This memo reports a search for the pressure at which Na2Cd3Te4 (P-43m) has a volume per atom of 32.4 Å³, to within 0.1 Å³. All runs use PBEsol in VASP. Runs are available only at 0, 0.5, 1 and 1.5 GPa.

First, at 0 GPa: 33.5 Å³. The value so far is too high. Since pressure lowers the volume per atom, the next run moves to 0.5 GPa, which gives 33.0 Å³.

On a linear estimate the target lies at about 1.10 GPa. Running at the nearest available setting, 1 GPa, yields 32.5 Å³. The result meets the target (32.4 Å³) within tolerance. Search complete.

Run log, in chronological order:

| pressure (GPa) | volume per atom (Å³) |
|---|---|
| 0 | 33.5 |
| 0.5 | 33.0 |
| 1 | 32.5 |